To identify which of 14 crystals of space group P-3m1 had a density of 6.735 g/cm³ within 0.300 g/cm³, the candidates were calculated individually with PBEsol in VASP. Values of the mean atomic mass, already known for every candidate, are given in the table below.

```
candidate	mean atomic mass (u)
MnFe3Co2	57
Ti3Ta3Al2C4	66
TaV2N3	54
Rb2Al2Sb2O7	45
NiRh2Ge3	80
Zr2HfS6	61
HfSiO4	45
SrAg2Te2	112
Na6BiP	47
Y2SO2	48
Sr5Ta2Nb2O15	51
CoCu2Ag3Sn6	102
Pb3TeSe2	151
MgHfCu2Se4	81
```

For crystals of space group P-3m1, previous results indicated that the mean atomic mass and the density mostly rose together, those with a higher mean atomic mass having a higher density. This informed the selection.

The first candidate was Y2SO2, whose density came out as 5.016 g/cm³. Being too low, the result led to the choice of Ti3Ta3Al2C4, a crystal with a higher mean atomic mass of 66 u, which yielded 8.561 g/cm³. A linear estimate based on the last two results gave a mean atomic mass of about 57 u. The candidate MnFe3Co2, with 57 u, was closest and resulted in 8.622 g/cm³. The outcome for MnFe3Co2 did not follow the rule of thumb, showing that the mean atomic mass was only a partial guide, and the search continued. As the value exceeded the target, the next candidate was Sr5Ta2Nb2O15, whose mean atomic mass was lower at 51 u. The result was 6.436 g/cm³. This crystal satisfied the requirement of 6.735 g/cm³, and the search closed after four runs.